# Finding the pressure that gives Cu (fcc) the wanted volume per atom

To find the pressure that brings the volume per atom of Cu (fcc) to 8.87 Å³, within a tolerance of 0.10 Å³, a sequence of PBEsol calculations was run with the unnamed code. In practice this question can only be addressed at -2, -1, 0, 3, 7, 15, 30, 50, 75 and 100 GPa, since these are the only settings at which runs are possible.

The opening run is made at 0 GPa and returns 11.32 Å³.
The result so far was too high, and since pressure lowers the volume per atom, the next run used 30 GPa, which gave 9.94 Å³.
A straight line through the last two runs reaches the target at about 53.3 GPa, and the nearest available setting, 50 GPa, gives 9.39 Å³.
Linear estimation from the two most recent results places the target near 68.9 GPa. The closest setting on offer is 75 GPa, where the result is 8.87 Å³.
This lies within the tolerance, and the search ended there.

Taken together, these calculations are summarized below in the order in which they were made.

<table>
<tr><th>pressure (GPa)</th><th>volume per atom (Å³)</th></tr>
<tr><td>0</td><td>11.32</td></tr>
<tr><td>30</td><td>9.94</td></tr>
<tr><td>50</td><td>9.39</td></tr>
<tr><td>75</td><td>8.87</td></tr>
</table>